Question: at which pressure does the density of Ru (hcp) reach 12.347 g/cm³, within 0.020 g/cm³? Calculations with PET-OMat-S in UPET answer it. The accessible settings are limited to 0, 2, 4 and 8 GPa.

The search starts at 0 GPa, which gives 12.188 g/cm³.

2 GPa is chosen next, because the value is too low and pressure raises the density. It gives 12.271 g/cm³.

By a straight line through the last two points, the target lies at about 3.8 GPa. 4 GPa is nearest and gives 12.353 g/cm³.

This lies within the tolerance of the target, so no further run is needed. Total: three runs.